# Matching a required density of states near the Fermi level within a set of crystals that contain tantalum

Among 11 crystals that contain tantalum, we look for one whose density of states near the Fermi level is 0.45 states/eV per atom, to within 0.02 states/eV per atom. Each candidate is calculated in turn with rev-vdW-DF2, using CP2K. A word on the structures: they were relaxed with PBE before the calculations reported here. For every candidate the mean atomic mass is already known, and the table below lists it.

| candidate | mean atomic mass (u) |
|---|---|
| TaSi4C5 (Cm) | 35 |
| Ta2Se (P4/nmm) | 147 |
| HfTaC2 (R-3m) | 96 |
| TaNbAl6 (C2/m) | 54 |
| TaNbAsP (Imm2) | 95 |
| Ta2NbSi6 (C222) | 69 |
| Ti2Ta2Si3Ge (Pmm2) | 77 |
| TaMoN2 (P6_3/mmc) | 76 |
| TaWMo (P3m1) | 154 |
| TaRu2 (cubic Laves) | 128 |
| ZrTaSiGe (Pmmm) | 93 |

The choice is guided by what earlier results show for crystals that contain tantalum: a higher mean atomic mass usually comes with a higher density of states near the Fermi level. For TaSi4C5, the first candidate, the calculation gives a density of states near the Fermi level of 0.30 states/eV per atom. Too low. Following the rule of thumb, we choose TaNbAl6, whose mean atomic mass of 54 u is higher, and find 0.14 states/eV per atom. With TaNbAl6 the value moved the wrong way. The mean atomic mass guides the search, but it does not decide everything, and we carry on. Since the value is too low, the next candidate is ZrTaSiGe, with a higher mean atomic mass of 93 u. Its result is 0.47 states/eV per atom. The result meets the target of 0.45 states/eV per atom within the tolerance, and this crystal is the one sought.